## Which biaxial strain in its plane gives the target electron affinity in MgCl2 (single layer)

Aim: find the biaxial strain in its plane at which MgCl2 (single layer) has an electron affinity of 2.17 eV, within 0.01 eV. Method: PBEsol, run in GPAW. Calculations are limited to -0.5, 0, +0.5 and +1 %.

The first run, at -0.5 %, gives 2.12 eV. The first run used the setting at one end of the range, and its value was too low. Only settings on one side remain, so +0.5 % is next. It gives 2.22 eV.

Drawing a straight line through the last two results puts the target near 0.00 %. At 0 %, the nearest available, the value is 2.17 eV. This lies close enough to the target of 2.17 eV, and the search stops after three runs.